To find an elastic constant C12 of 137.54 GPa within 4.00 GPa among 12 crystals with the zinc-blende structure, candidates are calculated one at a time with MACE-MPA-0 in MACE.

The volume per atom of each candidate, known from earlier calculations, is listed below.

```
candidate	volume per atom (Å³)
InP	26.72
ZnSe	23.74
CuO	11.60
HgS	27.14
TaGe	24.20
CdS	26.30
BAs	13.88
MgTe	34.15
TiC	13.08
CuI	28.16
MgO	12.20
HgO	18.73
```

For crystals with the zinc-blende structure, earlier results indicate that the elastic constant C12 is mostly lower where the volume per atom is larger. This guides the choice.

For the first candidate, TiC, the elastic constant C12 is 171.96 GPa. Since the result is too high, we turn to a larger volume per atom and take HgO (18.73 Å³). It gives 80.74 GPa. A straight line through the last two points gives a volume per atom of about 15.21 Å³. We take BAs, whose volume per atom of 13.88 Å³ is nearest among those left, and obtain 136.82 GPa. This is the crystal sought, and the search ends.